Which of the crystals of space group Pm that contain selenium has the wanted band gap

Search among 13 crystals of space group Pm that contain selenium for a band gap of 1.46 eV, tolerance 0.07 eV. Each candidate run separately with PBEsol in GPAW.

Table of candidates with their known mean atomic mass:

| candidate | mean atomic mass (u) |
|---|---|
| Zn4TeSeS2 | 66.53 |
| Mg2Cd2HgSe4S | 82.20 |
| MgZn5Se3S3 | 57.02 |
| Pb2SeSO6 | 62.14 |
| Ta2Te2Se | 139.21 |
| Zn2Pb2Se3S | 101.77 |
| Zn3CdSe4 | 78.05 |
| Be3CdTe2Se2 | 69.07 |
| MgZn3Se4 | 67.04 |
| MgCd5Se3S3 | 76.62 |
| MgHg5Se3S3 | 113.36 |
| Pb6Te2Se3S | 147.28 |
| Al4SeS3 | 35.38 |

We pick using a trend seen before in crystals of space group Pm that contain selenium. Those with a higher mean atomic mass mostly have a smaller band gap. The trend is not assumed beyond crystals of space group Pm that contain selenium.

Run 1 is Zn2Pb2Se3S. Its band gap comes out at 0.75 eV.

Too low a result points to a lower mean atomic mass, and MgCd5Se3S3, at 76.62 u, is calculated next, yielding 0.91 eV.

This is below the target, so a crystal with a lower mean atomic mass is next: MgZn5Se3S3, with 57.02 u. It gives 1.52 eV.

This is the crystal we were looking for. The search ends.